**Finding the right band gap among crystals that contain gallium**

Here the search runs over 11 crystals that contain gallium: the aim is a band gap of 1.98 eV, within 0.10 eV, and each candidate is calculated on its own with r2SCAN in the unnamed plane-wave code. Previous calculations supply the formation energy of all the candidates, gathered in the table below.

| candidate | structure | formation energy (eV/atom) |
|---|---|---|
| Al2Ga2InN5 | Imm2 | -0.8810 |
| Ga7Sb3As4 | R3m | -0.3226 |
| Ga3AlN4 | Cm | -0.8947 |
| Sc5GaN6 | P-3m1 | -1.8457 |
| AlGaNi2 | P4/mmm | -0.5227 |
| Ga4Ni | I4/mmm | -0.1512 |
| Lu6AlGaO12 | R-3 | -3.5680 |
| ScGa11Ge6O30 | P1 | -2.0319 |
| Ga3InO6 | R-3 | -1.9755 |
| Al4GaSb5 | R3m | -0.2610 |
| TiGa2 | P6/mmm | -0.3251 |

For crystals that contain gallium, past results indicate that the formation energy and the band gap tend to move in opposite directions. A higher formation energy therefore points to a smaller band gap, which informs the next choice.

We start with Ga3AlN4, which gives 2.90 eV. Since the value is above the target, a crystal with a higher formation energy comes next. Ga7Sb3As4, whose formation energy is -0.3226 eV/atom, yields 0.00 eV. A linear estimate from the two latest results places the target at about -0.7132 eV/atom in formation energy. Al2Ga2InN5, at -0.8810 eV/atom, is the closest remaining candidate, giving 1.92 eV. This is the crystal being sought, so the search ends here.